## Screening films that contain iron for a target density of states near the Fermi level

Among 11 films that contain iron, we search for one with a density of states near the Fermi level of 1.18 states/eV per atom, within 0.02 states/eV per atom. Candidates are calculated one at a time with PBEsol in the unnamed plane-wave code. Earlier calculations provide the mean nearest-neighbour distances below for the candidates.

```
candidate        crystal structure                     film  mean nearest-neighbour distance (Å)
Fe2Co3Pt15(111)                  –  11 Å, Fe at the surface                                 2.67
FeNi2(110)                  I4/mmm                    7.0 Å                                 2.42
Fe3CoNi3(100)                 Imm2                    3.7 Å                                 2.33
Mn2Fe3(001)                   C2/m                    4.4 Å                                 2.38
Fe6PdPt(111)                     –   8 Å, Pd at the surface                                 2.55
Fe3Pt(111)              Cu3Au type                    8.5 Å                                 2.57
CaFe2P2(100)                I4/mmm                    5.7 Å                                 2.32
FeNi(100)                     C2/m                   16.2 Å                                 2.45
Fe2B(101)                   I4/mcm                    4.8 Å                                 2.04
Fe4GeSn3(10-11)                  –   8 Å, Ge at the surface                                 2.49
FeGe(001)                    P2_13                   11.5 Å                                 2.35
```

The choice is guided by earlier results for films that contain iron: where the mean nearest-neighbour distance is larger, the density of states near the Fermi level is mostly higher as well. We start with Fe3Pt(111), which gives 1.22 states/eV per atom. This is too high, so a crystal with a smaller mean nearest-neighbour distance is next: Fe6PdPt(111), at 2.55 Å. It gives 1.17 states/eV per atom. The result meets the target of 1.18 states/eV per atom within tolerance, and the search ends with this crystal after two runs.